Setting the minimum direct gap of Na2Se (antifluorite) by adjusting the thickness of a film with (110) faces

The task is to find the thickness of a film with (110) faces at which Na2Se (antifluorite) has a minimum direct gap of 2.64 eV, to within 0.01 eV. The minimum direct gap is calculated with r2SCAN in GPAW 26.7.0. Only the settings 4.8, 9.7, 14.5 and 19.3 Å are available for the runs, so the answer has to be one of these.

The search begins with a run at 14.5 Å, which gives 2.62 eV. This is too low, and a single run does not show which way to go, so a second run is made at 9.7 Å. It gives 2.65 eV. That result is close enough to 2.64 eV, and the search stops after two runs.